We are looking for a crystal among 11 crystals that contain gallium whose elastic constant C33 is 47.5 GPa, give or take 10.0 GPa. Each candidate is calculated separately with PET-MAD-S 1.6 in UPET 0.3.1. We start from the mean nearest-neighbour distance of each candidate, which earlier calculations provide. The table shows the values.

| candidate | structure | mean nearest-neighbour distance (Å) |
|---|---|---|
| Al3GaInN5 | R3m | 1.92 |
| LaGaPd2Sb | P4/nmm | 2.75 |
| GaIn4As3P2 | R3m | 2.53 |
| YSc2Ga2N5 | R-3m | 2.21 |
| NaGaS2 | I-42d | 2.40 |
| GaAgSe2 | I-42d | 2.48 |
| GaAlAs2 | P-4m2 | 2.46 |
| KNaGa3 | I4/mmm | 2.83 |
| Y4GaN5 | R-3m | 2.37 |
| YGa2InN4 | P3m1 | 2.03 |
| Al2GaP2N | P3m1 | 2.15 |

Within crystals that contain gallium, earlier results link the two properties. Crystals with a larger mean nearest-neighbour distance mostly have a lower elastic constant C33, and we pick the next candidate with this in mind.

1. Our first candidate, Y4GaN5, gives an elastic constant C33 of 314.3 GPa.
2. Too high. We pick KNaGa3, whose mean nearest-neighbour distance is larger at 2.83 Å, and obtain 43.2 GPa.

That matches the target within the tolerance, and the search ends with this crystal.